### Finding the share of P replaced by As that gives AlP (zinc blende) a target mean nearest-neighbour distance

Using MACE-MPA-0+D3(BJ) in MACE 0.3.16, the share of P replaced by As was adjusted from run to run to bring the mean nearest-neighbour distance of AlP (zinc blende) to 2.3855 Å, within 0.0050 Å. The available settings are limited to 0, 25, 50, 75 and 100 %.

At 100 %, the starting point, the result is 2.4544 Å. The first run used a setting at one end of the available range, and its value was too high. Only settings on one side therefore remain, and the next is 50 %, which gives 2.3876 Å. That lies close enough to 2.3855 Å, and the search stops after two runs.